Worked example: a target transverse speed of sound among crystals that contain indium

Which of these 14 crystals that contain indium reaches a transverse speed of sound of 2.099 km/s, within 0.100 km/s? Candidates are calculated singly with PET-OMat-S in UPET 0.3.1.

Start from mean nearest-neighbour distance, known for each candidate from earlier calculations.

```
candidate    structure  mean nearest-neighbour distance (Å)
Sc2InN3         I4/mmm                                 2.24
Al2GaIn2N5         R3m                                 1.97
Sr7CaIn2Bi2       Fmm2                                 3.42
AlIn3Au2          Cmmm                                 2.74
Zn3InSe3S       P4/mmm                                 2.69
Al3InSb3As          Cm                                 2.62
AlIn4Sb5           R3m                                 2.82
Ga2InAsP2         P3m1                                 2.42
InAgSe2           R-3m                                 2.84
AlGaIn4P6           Pm                                 2.47
In4AgAu         P4/mmm                                 2.91
Al4GaIn7N12       P3m1                                 2.01
GaIn3Hg2Se8         C2                                 2.58
In2CN             R-3m                                 2.37
```

Earlier results for crystals that contain indium show mean nearest-neighbour distance and transverse speed of sound mostly moving in opposite directions: a larger mean nearest-neighbour distance, a lower transverse speed of sound. The next candidate is chosen accordingly.

1. First, In4AgAu. Its transverse speed of sound comes out as 1.440 km/s.
2. Too low, so the next pick has a smaller mean nearest-neighbour distance: Zn3InSe3S, 2.69 Å, giving 2.364 km/s.
3. A linear estimate places the target at about 2.75 Å in mean nearest-neighbour distance. Of the remaining crystals, AlIn3Au2 (2.74 Å) is nearest. Result: 1.444 km/s.

Solution. To reach 2.099 km/s, the wanted crystal would need a mean nearest-neighbour distance between 2.69 Å and 2.74 Å, as follows from the results and the search rule. No untried candidate falls in this interval, and the search closes here. The closest value obtained was 2.364 km/s, for Zn3InSe3S.